Setting the electron affinity of BiSb3Te6 (single layer) by share of Te replaced by Se

Calculations with PBEsol in GPAW 26.7.0 are used to locate the share of Te replaced by Se at which the electron affinity of BiSb3Te6 (single layer) equals 4.47 eV to within 0.03 eV. Runs are available only at 0, 33.3, 50, 83.3 and 100 %.

The search starts at 100 %, where the value is 4.98 eV. The starting run, at the edge of the range, returned a value above the target. This leaves settings on a single side. The run with 50 % follows and yields 4.81 eV.

The step helped but did not suffice. At 33.3 %, further along, the result is 4.48 eV. The result matches the target of 4.47 eV within the tolerance, so the search stops after three runs.

The table below lists all runs described above in the order in which they were made.

| share replaced (%) | electron affinity (eV) |
|---|---|
| 100 | 4.98 |
| 50 | 4.81 |
| 33.3 | 4.48 |